Exercise: searching crystals that contain beryllium for a wanted mean nearest-neighbour distance

The task is to find, among 9 crystals that contain beryllium, a crystal whose mean nearest-neighbour distance is 2.57 Å. A deviation of 0.02 Å is allowed. The calculations use PBE in VASP, one crystal after another.

For every candidate we already know the mean atomic mass. The table gives it.

| candidate | structure | mean atomic mass (u) |
|---|---|---|
| Be2GaN2Cl | P-6m2 | 25.2 |
| BeF2 | P3_121 | 15.7 |
| ZnBeS2 | R-3m | 34.6 |
| BeBi3PS4 | P-43m | 88.4 |
| BeAl2Ni3 | P-3m1 | 39.8 |
| MnBe2 | P6_3/mmc | 24.3 |
| Be4CdTeS4 | R3m | 40.4 |
| Zn3Be2Hg3S8 | P3m1 | 67.0 |
| BeHgS2 | P4/mmm | 68.4 |

For crystals that contain beryllium, earlier results link the two properties: a higher mean atomic mass mostly comes with a larger mean nearest-neighbour distance. This tells us which candidate to try.

1. First we calculate Be4CdTeS4. This gives 2.18 Å.
2. The value falls short of the target. Next is BeHgS2, with a higher mean atomic mass, namely 68.4 u. The calculation gives 2.58 Å.

The search ends here, since this crystal is the one we looked for.